### Finding the thickness of a film with (010) faces at which ZnCd3Se2S2 (Cm) reaches a chosen band gap

For ZnCd3Se2S2 (Cm), we look for the thickness of a film with (010) faces at which the band gap comes to 2.075 eV, allowing a deviation of 0.030 eV. Each run uses PBE in VASP. Calculations are available only at the following settings: 4.2, 6.3, 8.4 and 10.4 Å.

We begin at 10.4 Å and obtain 1.463 eV. Since the opening run sat at an end of the available settings and fell short of the target, the search can move in one direction only. The next candidate is 6.3 Å, which yields 1.666 eV. That step went the right way but not far enough, so the next run is at 4.2 Å, further on. It gives 2.095 eV. Since this result is within the tolerance of the target, no further run is needed.